The question considered is which strain along [110] under uniaxial stress brings the volume per atom of Al2CoNi2Ge (P4mm) to 12.25 Å³, with a tolerance of 0.01 Å³. It is answered by PET-OMat-S calculations in UPET. Calculations are available only at the following settings: -2.4, -1.2, 0, +1.2 and +2.4 %.

Starting at -1.2 %, the value obtained is 12.10 Å³. As stretching a crystal usually gives it more volume, and the value obtained so far was too low, the search continued with 0 %. The result was 12.14 Å³.

On a straight line through the last two results, the target lies at approximately +3.3 %. At +2.4 %, the closest available setting, the value is 12.25 Å³. With this result the target of 12.25 Å³ is met within the tolerance, and the search ends.